Among 12 crystals of space group P4_2/mmc, a crystal with a formation energy of -0.823 eV/atom, within 0.040 eV/atom, is sought. Candidates are calculated one after the other with r2SCAN in the unnamed plane-wave code.

Values of mean nearest-neighbour distance from earlier calculations are given below for each candidate.

| candidate | mean nearest-neighbour distance (Å) |
|---|---|
| PtO | 2.0450 |
| LiCuS | 2.4070 |
| LiPbN | 2.1359 |
| LaNbAlPbO6 | 2.0930 |
| LiPbP | 2.5521 |
| W3Mo | 2.5942 |
| Ta2AlW | 2.6164 |
| LiPbAs | 2.6308 |
| TiPtMo2 | 2.5629 |
| LiAg2Sn | 2.7977 |
| Ni2AuSn | 2.6365 |
| PtSe | 2.4396 |

The selection is guided by a trend seen in earlier results for crystals of space group P4_2/mmc: where the mean nearest-neighbour distance is larger, the formation energy is mostly higher as well.

1. A first calculation was made for LiPbAs, giving -0.275 eV/atom.
2. Since the result was too high, PtSe was chosen next for its smaller mean nearest-neighbour distance of 2.4396 Å. A value of -0.378 eV/atom was obtained.
3. That is too high, so the next candidate should have a smaller mean nearest-neighbour distance: LiCuS, with a mean nearest-neighbour distance of 2.4070 Å. It gives -0.835 eV/atom.

The target of -0.823 eV/atom is met by this crystal, so the search is ended here.